## Setting the biaxial strain in the (001) plane to obtain a target mean nearest-neighbour distance for Ni2Cu5 (C2/m)

In this exercise we ask at which biaxial strain in the (001) plane the mean nearest-neighbour distance of Ni2Cu5 (C2/m) reaches 2.501 Å, within 0.002 Å. We answer the question with PET-OMat-S calculations in UPET 0.3.1. Keep in mind that runs are available only at -3, -2, -1 and 0 %, so the answer has to be one of these values.

We begin with a run at 0 %, which gives 2.506 Å. Since the value is too high and stretching a crystal usually moves its atoms apart, there is no need to test settings on the other side. The next run, at −1 %, produces 2.501 Å. This lies within the tolerance of the target, so the search ends here.